Calculations with r2SCAN in VASP were used to find the pressure that brings the lattice parameter a of LaHfNO2 (Pmma) to 5.8518 Å within 0.0040 Å. Calculations are available only at 0, 2.5, 5 and 7.5 GPa.

The search starts at 0 GPa, with a result of 5.9243 Å. Because pressure usually shortens the lattice parameters and the present value is too high, setting 2.5 GPa was taken next. It gave 5.8977 Å. A straight line through the last two runs reaches the target at about 6.8 GPa. The nearest available setting is 7.5 GPa, which gives 5.8491 Å. This is within the tolerance, and the search ends after three runs.